**Target volume per atom for BaSi2 (P4_332): search over the biaxial strain in the (001) plane**

Sought is the biaxial strain in the (001) plane at which BaSi2 (P4_332) has a volume per atom of 25.03 Å³ (within 0.05 Å³). Calculations with r2SCAN in VASP are used for this. The runs are restricted to -1.5, -0.75, 0, +0.75 and +1.5 %.

A starting run at 0 % yields 25.47 Å³.

Because stretching a crystal usually gives it more volume, a value that is too high indicates on which side the next setting should lie. The setting -1.5 % was taken and yielded 25.03 Å³.

This result is accepted, as it falls within the tolerance of the target. The search required two runs.